## Searching films with (11-20) faces that contain phosphorus for a target ionisation energy

The task is to find, among 9 films with (11-20) faces that contain phosphorus, a crystal with an ionisation energy of 5.6 eV, to within 0.1 eV, calculating one candidate at a time with r2SCAN in VASP 6.6.1. Earlier calculations provide the band gap for all of the candidates, collected in this table:

| candidate | crystal structure | film | band gap (eV) |
|---|---|---|---|
| AlGaIn3P5(11-20) | R3m | 6.1 Å | 0.936 |
| Al2InP3(11-20) | P3m1 | 8.0 Å | 1.759 |
| AlP(11-20) | wurtzite | 3.9 Å | 2.578 |
| In5As4P(11-20) | R3m | 4.3 Å | 1.902 |
| Ga5Sb2As2P(11-20) | R3m | 4.1 Å | 1.585 |
| AlGaAsP(11-20) | P3m1 | 7.9 Å | 1.975 |
| AlGeP(11-20) | P3m1 | 7.8 Å | 0.724 |
| GaP(11-20) | wurtzite | 5.7 Å | 1.381 |
| AlTlAsP(11-20) | P3m1 | 6.2 Å | 0.704 |

For films with (11-20) faces that contain phosphorus, earlier results show that the band gap and the ionisation energy mostly rise together, with a larger band gap going along with a higher ionisation energy, and that guides the search.

We start with In5As4P(11-20), and its ionisation energy comes out as 5.4 eV.

Since that is too low, AlP(11-20), with a larger band gap of 2.578 eV, is next. Result: 6.2 eV.

Following a straight line through the last two results lands at a band gap near 2.071 eV. AlGaAsP(11-20), at 1.975 eV, is the nearest remaining match, and it gives 5.7 eV.

So the search stops here, since this crystal is the one we were after, found after three runs.